The task is to find the pressure at which YZn (CsCl type) has a mean nearest-neighbour distance of 3.001 Å, to within 0.001 Å. The mean nearest-neighbour distance is calculated with LDA in CP2K. Runs are possible at 0, 0.5, 1 and 2 GPa and at no other setting.

Starting at 0 GPa, we obtain 3.008 Å. The value so far is too high. Since pressure usually brings the atoms closer together, the next setting to try is 0.5 GPa, which gives 3.001 Å. That result is close enough to 3.001 Å, and the search stops after two runs.